**The biaxial strain in the (100) plane at which ZrHf3O8 (P-4m2) reaches a target effective electron mass**

At which biaxial strain in the (100) plane does the effective electron mass of ZrHf3O8 (P-4m2) come to 0.874 mₑ, within 0.006 mₑ? We determine this with PBEsol in VASP 6.6.1. Only the settings -1.6, -0.8, 0, +0.8 and +1.6 % are open to calculation.

The first run, at 0 %, gives 0.925 mₑ. Since the result is too high and one run does not fix the direction, a second run follows at +0.8 %. It gives 0.959 mₑ. This moves away from the target, so the next run lies on the other side, at -0.8 %. It gives 0.890 mₑ. The direction is right, but the step is too short. At -1.6 %, further along, the result is 0.861 mₑ. The target of 0.874 mₑ lies between the results for -1.6 % and -0.8 %, two neighbouring settings, but neither result falls within the tolerance. The closer of the two is -1.6 %, with 0.861 mₑ. A straight line between both results reaches the target at about -1.24 %.